Which of the crystals that contain strontium has the wanted volume per atom

Out of 11 crystals that contain strontium, we want the one with a volume per atom of 10.7 Å³, within 0.6 Å³. Calculations use PBEsol in the unnamed plane-wave code and treat one candidate at a time. The mean atomic mass is already known for every candidate and is listed below.

```
candidate             mean atomic mass (u)
SrCuSeO (Cmcm)                        61.5
SrLaFe2O6 (R32)                       43.4
SrZr2PbS6 (Pmm2)                      67.0
Sr2SiGeO6 (Fm-3m)                     37.2
Sr2Ti2P2OF2 (I4/mmm)                  43.0
BaSrCuO3 (Pmmn)                       56.1
Sr2AgPt (R3m)                        119.5
Sr2TiGeO6 (P-3m1)                     39.2
Sr2Ir3O8 (R-3m)                       67.7
Sr2MgReS6 (Fm-3m)                     57.8
Sr2NiCuSb2 (P-6m2)                    90.2
```

Earlier results for crystals that contain strontium show that those with a higher mean atomic mass mostly have a larger volume per atom. We use this to decide which candidate to try next.

The first candidate is Sr2AgPt, and its volume per atom comes out as 33.7 Å³.

That is too high, so the next candidate has a lower mean atomic mass: Sr2Ti2P2OF2, with 43.0 u. It gives 16.6 Å³.

The value exceeds the target, so Sr2SiGeO6, with a lower mean atomic mass of 37.2 u, comes next and gives 10.3 Å³.

After three runs, Sr2SiGeO6 gives 10.3 Å³ and meets the target, so we stop.